Target: an effective electron mass of 0.20 mₑ, within 0.02 mₑ, among 14 crystals that contain oxygen. Each candidate is calculated in turn with PBE in GPAW. A separate r2SCAN relaxation preceded these calculations.

Values of minimum direct gap from earlier calculations are given for each candidate in the table below.

| candidate | minimum direct gap (eV) |
|---|---|
| Cd2Sn3O8 (C2/m) | 1.24 |
| Tl3AsO3 (R3m) | 1.95 |
| ZnGeO3 (R3c) | 1.77 |
| LaLuAl2O6 (Pm) | 2.36 |
| Ba2ZrTiO6 (P4/mmm) | 2.38 |
| Si3SnO8 (P3) | 3.64 |
| SrZrAl2O6 (P4/mmm) | 2.33 |
| BeO (P4_2/mnm) | 7.29 |
| LiBrO3 (R3m) | 3.82 |
| P2O5 (Fdd2) | 5.65 |
| Ge2SnO6 (C222) | 2.59 |
| ZrTiGe2O6 (I4mm) | 2.66 |
| Si3CO8 (Fmm2) | 5.49 |
| CaZrAl2O6 (P4/mmm) | 2.44 |

Previous results for crystals that contain oxygen indicate that a larger minimum direct gap mostly comes with a larger effective electron mass. Candidates were chosen with this in mind.

The first candidate is Ba2ZrTiO6, with an effective electron mass of 0.61 mₑ.

To bring the result down, Cd2Sn3O8 is calculated next, with a smaller minimum direct gap of 1.24 eV. It gives 0.21 mₑ.

This crystal matches the target, so the search is stopped. Total: two runs.